Selection from crystals of three elements by maximum zone-centre phonon frequency without LO shift

The task is to find, among 13 crystals of three elements, a crystal with a maximum zone-centre phonon frequency without LO shift of 599 cm⁻¹, within 30 cm⁻¹. Candidates are calculated one at a time with PBE in VASP.

The mean atomic mass of each candidate is already known and is listed below.

| candidate | structure | mean atomic mass (u) |
|---|---|---|
| Sc3GaN4 | P-6m2 | 33 |
| LaRu3Si2 | P6/mmm | 83 |
| Lu2ZnS4 | spinel | 78 |
| Fe3Pd2Pt | P4/mmm | 96 |
| Ca2Ta2O7 | Fd-3m | 50 |
| Li3PO4 | Pmn2_1 | 14 |
| ZnCo3N | Pm-3m | 51 |
| DyPtBi | half-Heusler | 189 |
| RbKH2 | R-3m | 32 |
| Nb2SiN | P4/mmm | 57 |
| HfSn3O8 | P2 | 55 |
| FePCl | Pmn2_1 | 41 |
| HfTiO4 | P-4m2 | 48 |

Earlier results for crystals of three elements show that a higher mean atomic mass mostly comes with a lower maximum zone-centre phonon frequency without LO shift. This trend guides the choice of candidates.

1. The first candidate is LaRu3Si2, with a calculated maximum zone-centre phonon frequency without LO shift of 410 cm⁻¹.
2. With the result too low, the search turns to a lower mean atomic mass. Ca2Ta2O7, with 50 u, gives 876 cm⁻¹.
3. The linear estimate from the last two results is a mean atomic mass of about 70 u. Lu2ZnS4, with 78 u, is the nearest remaining candidate. Its result is 338 cm⁻¹.
4. Drawing a straight line through the two latest results gives a mean atomic mass of roughly 64 u. Among the candidates left, Nb2SiN (57 u) is closest and gives 494 cm⁻¹.
5. Too low. Moving to a lower mean atomic mass, the next candidate is ZnCo3N (51 u), with a result of 580 cm⁻¹.

This matches the target within the tolerance, so this crystal is the one sought.